This page records a search among 12 crystals of two elements for a minimum direct gap of 3.473 eV, within 0.200 eV. Each candidate is calculated in turn with rSCAN in VASP. The crystal structures had been relaxed with PBEsol before these calculations.

Known values of mean atomic mass for all candidates are given in the following table.

| candidate | mean atomic mass (u) |
|---|---|
| SiC (wurtzite) | 20.05 |
| Al2O3 (R-3) | 20.39 |
| AlN (wurtzite) | 20.49 |
| SnO2 (P4_2/mnm) | 50.24 |
| AgCl (wurtzite) | 71.66 |
| ZnCl2 (Pnnm) | 45.43 |
| Ge3N4 (I-43d) | 39.13 |
| ZrO2 (rutile) | 41.07 |
| Si3N4 (P31c) | 20.04 |
| Si3N4 (Fd-3m) | 20.04 |
| SnO2 (P4_2/nmc) | 50.24 |
| ScCl3 (P6_3/m) | 37.83 |

For crystals of two elements, earlier results indicate that the minimum direct gap is mostly smaller when the mean atomic mass is higher. This trend was applied when selecting candidates. A first calculation for AlN yields 4.790 eV. Too high a value is found, so the search moves to a higher mean atomic mass. For ScCl3, with 37.83 u, 3.597 eV is obtained. This crystal is therefore the one that was sought, and the search ends after two runs.